Computational search for a given minimum direct gap in crystals that contain aluminium

The minimum direct gap of 11 crystals that contain aluminium is computed candidate by candidate at the PW91 level in GPAW until a value of 1.52 eV within 0.10 eV is obtained. Earlier calculations provide the volume per atom of every candidate, and these values are collected below.

```
candidate          volume per atom (Å³)
AlInCu2O4 (P-3m1)                  12.2
GaAlAs2 (P-4m2)                    23.7
AlGaCu2O4 (P-3m1)                  10.9
Al2GaP3 (Imm2)                     21.0
GaAlSb2 (P-4m2)                    29.9
KAlO2 (Fd-3m)                      16.5
AlSb (wurtzite)                    29.9
CsAlO2 (Fd-3m)                     17.3
AlBN2 (R3m)                         8.4
RbAlO2 (Fd-3m)                     16.8
Al3As2N (I-4m2)                    18.2
```

Among crystals that contain aluminium, a smaller minimum direct gap has mostly been found together with a larger volume per atom in earlier work. The selection is guided accordingly.

The first candidate, KAlO2, yields a minimum direct gap of 2.95 eV. A larger volume per atom is sought next because the value is too high, and GaAlAs2, with a volume per atom of 23.7 Å³, gives 0.84 eV. Linear estimation based on the last two results indicates a volume per atom of roughly 21.4 Å³. The candidate nearest to this, Al2GaP3 at 21.0 Å³, results in 1.96 eV. The search was concluded without a match. Based on the results obtained and the selection rule applied, the sought crystal is expected to have a volume per atom between 21.0 Å³ and 23.7 Å³, but no untried candidate falls within this interval. The closest result, 1.96 eV, was obtained for Al2GaP3.